The aim is to find, among 14 films with (110) faces, a crystal whose ionisation energy is 7.978 eV within 0.200 eV. Each candidate is calculated in turn with HSE06@PBE in GPAW. The structures used here had earlier been relaxed with PBEsol.

The following values of band gap for the candidates come from earlier calculations.

| candidate | crystal structure | film | band gap (eV) |
|---|---|---|---|
| CsF(110) | rock salt | 6.3 Å | 5.90 |
| Ge2SnPb3Te6(110) | – | 10 Å, Ge at the surface | 0.64 |
| SrS(110) | – | 8 Å, Sr at the surface | 3.21 |
| SrF2(110) | fluorite | 4.1 Å | 7.86 |
| ZnSnSbAs(110) | – | 9 Å, As at the surface | 0.72 |
| Cs2SnI4Br2(110) | Imm2 | 6.6 Å | 1.59 |
| Mg2As2O7(110) | C2/m | 15.3 Å | 5.40 |
| CdTe(110) | zinc blende | 11.4 Å | 2.04 |
| AlAs(110) | – | 14 Å, As at the surface | 1.47 |
| SiGe2Sn(110) | I-42d | 6.2 Å, H-capped | 1.96 |
| ZrO2(110) | I4_1/amd | 5.7 Å | 5.80 |
| MgF2(110) | rutile | 6.5 Å | 8.30 |
| AlGaO3(110) | C2/m | 8.7 Å | 4.39 |
| NbBO4(110) | I4_1/amd | 8.8 Å | 4.78 |

Among films with (110) faces, a larger band gap mostly goes with a higher ionisation energy, according to earlier results. The choice of candidate follows this. The search starts with NbBO4(110), which gives 9.113 eV. That is too high, so a crystal with a smaller band gap comes next: SrS(110), with 3.21 eV. It gives 4.890 eV. Linear estimate from the last two results: a band gap of about 4.36 eV. The closest remaining candidate is AlGaO3(110), at 4.39 eV, giving 8.074 eV. This crystal is the one that was looked for, so the search ends here.